At which biaxial strain in the (010) plane does the volume per atom of CuHg3S4 (Pmm2) reach 22.380 Å³, to within 0.040 Å³? Calculations with PBEsol in VASP are used to find out. Only the settings -2, -1, 0, +1 and +2 % are available for calculation.

The first run, at +2 %, gives 23.293 Å³. The value so far is too high. Since stretching a crystal usually gives it more volume, the next setting to try is +1 %, which gives 23.079 Å³. A straight line through the last two runs reaches the target at about −2.3 %. The nearest available setting is −2 %, which gives 22.406 Å³. The value lies inside the tolerance, so the search finishes with three runs.